The aim is to locate the pressure for which the density of Ti3VSi2Ge2 (Pmmm) comes to 5.833 g/cm³ within 0.030 g/cm³, using PBE in CP2K. We can run the calculation at 0, 4, 8 and 12 GPa and at no other setting.

A first calculation at 4 GPa comes out at 5.611 g/cm³. The value so far is too low, and since pressure raises the density, the next setting to try is 8 GPa, which gives 5.767 g/cm³. The change was in the right direction, though not enough of it, so the next run continues to 12 GPa. The result is 5.910 g/cm³. Both 8 GPa and 12 GPa were run, and the target of 5.833 g/cm³ sits between their results, but neither is close enough to count. Of the two, 8 GPa is closer at 5.767 g/cm³. Drawing a straight line between the two results gives an estimate of about 9.8 GPa.